Matching a wanted volume per atom within crystals that contain sulfur

I looked for a crystal among 12 crystals that contain sulfur whose volume per atom is 22.083 Å³ to within 0.500 Å³, computing one at a time with LDA in CP2K.

For all candidates the mean atomic mass is known already:

```
candidate    structure  mean atomic mass (u)
BiSbS3              Cc                    85
ZrSnS4            C2/m                    56
Zr2CdHgS6          R32                    69
Mg5TeS4           R-3m                    38
Fe2Sb2PS            Pm                    70
Mo4TeSe2S5          Pm                    69
GeSeS       I2_12_12_1                    61
Cd4HgTe4S         Imm2                   119
GaAgSeS     I2_12_12_1                    72
Mo2SeS3             Pm                    61
Cd2TeS             R3m                    96
V2SiAs2S2        P-6m2                    49
```

Among crystals that contain sulfur, those with a higher mean atomic mass have mostly had a larger volume per atom in earlier results. That guides which candidate to try.

Starting with Zr2CdHgS6: 21.495 Å³.

Too low. A higher mean atomic mass should help, so the next candidate is GaAgSeS, with a mean atomic mass of 72 u. It gives 22.010 Å³.

This crystal fits, so the search stops.